We looked for a crystal among 8 point defects in crystals that contain boron whose change in volume per atom is 2.67 %, with a tolerance of 0.30 %. Each candidate was calculated in turn with CHGNet 0.3.0+D3(BJ) in the chgnet package. We start from the distances to the site's neighbours of the candidates, which were calculated before:

```json
[
  {"candidate": "BaAlBO3F2", "crystal structure": "P-62c", "defect": "25% La", "mean distance to neighbours (Å)": 2.76},
  {"candidate": "AlBN2", "crystal structure": "Cm", "defect": "11.1% Zn", "mean distance to neighbours (Å)": 1.95},
  {"candidate": "BPO4", "crystal structure": "I-4", "defect": "20% Zn", "mean distance to neighbours (Å)": 1.90},
  {"candidate": "Al5BN6", "crystal structure": "R3", "defect": "Pb-doped, cell of 48 atoms", "mean distance to neighbours (Å)": 2.21},
  {"candidate": "B3P2N", "crystal structure": "Cmc2_1", "defect": "O-doped, cell of 48 atoms", "mean distance to neighbours (Å)": 1.94},
  {"candidate": "RbNa2BO3", "crystal structure": "Pmmn", "defect": "Ge-doped, cell of 28 atoms", "mean distance to neighbours (Å)": 1.76},
  {"candidate": "GaBPN", "crystal structure": "P-6m2", "defect": "C-doped, cell of 36 atoms", "mean distance to neighbours (Å)": 1.89},
  {"candidate": "AlGaB4N6", "crystal structure": "Pm", "defect": "Si-doped, cell of 24 atoms", "mean distance to neighbours (Å)": 1.74}
]
```

For point defects in crystals that contain boron, a larger distance to the site's neighbours usually goes along with a smaller change in volume per atom, based on earlier results. This helped us choose the next candidate.

The first candidate is BPO4 with 20% Zn, and its change in volume per atom comes out as 8.23 %. The value is above the target, so we picked Pb-doped Al5BN6, which has a larger distance to the site's neighbours (2.21 Å). Its result is 2.53 %. Since this is within the tolerance of the target, we can stop here.